Out of 12 crystals that contain hafnium, I looked for one with a density of 12.8 g/cm³, within 0.2 g/cm³. Each candidate was calculated in turn using RPBE in SIESTA. Below is a table of the candidates with their mean atomic mass, which is already known.

```
candidate         mean atomic mass (u)
ZrHfO4 (Pc)                       55.6
Hf2Sn3O10 (R-3m)                  58.2
LiYZrHfO6 (I-4)                   46.2
LiZrHfBiO6 (I-4)                  58.2
Zr4HfN5 (Immm)                    61.3
Hf2Ti3O10 (R-3m)                  44.0
Y2HfSiO7 (Cm)                     45.1
HfH2 (I4/mmm)                     60.2
ZrHfO4 (Pban)                     55.6
Hf6BiSb (P-6m2)                  175.2
LiLaZrHfO6 (I-4)                  51.2
HfTi2N3 (C2/m)                    52.7
```

In earlier results for crystals that contain hafnium, the mean atomic mass and the density mostly rise together, with a higher mean atomic mass going with a higher density, and this guided the choice. The search started with HfTi2N3, giving a density of 8.2 g/cm³. The value is below the target, so the next candidate has a higher mean atomic mass. This is Hf6BiSb (175.2 u), which gives 12.7 g/cm³. The result is within the tolerance of the target, which means this is the crystal being looked for. The search took two runs.